**Tuning the transverse strain of HfSi (Pnma) by strain along [100] under uniaxial stress**

This search looks for the strain along [100] under uniaxial stress that gives HfSi (Pnma) a transverse strain of -0.512 %, with a tolerance of 0.060 %. All runs use MACE-MPA-0 in MACE 0.3.16. The available settings are limited to -2, -1, +1 and +2 %.

A first calculation at +1 % yields -0.265 %. So far the value was too high. The next setting, +2 %, lies on the side indicated by the fact that a crystal that is stretched in one direction usually shrinks across it. Its result was -0.521 %.

This lies within the tolerance of the target, so the search ends. The runs, interpolated, put exactly -0.512 % at about +1.96 %.